To settle which biaxial strain in the (001) plane yields a minimum direct gap of 1.43 eV for Al3Ga3In2N8 (Pm), within 0.01 eV, a series of r2SCAN calculations was run in VASP. Runs are available at -3, -2, -1 and 0 % and at no other settings.

Starting at 0 %, the calculation returns 1.48 eV.

The search began at the edge of the range, where the result turned out too high. That narrowed the options to settings on one side only, and the following run, with −1 %, gives 1.43 eV. This is within the tolerance of the target value, so no further runs are needed.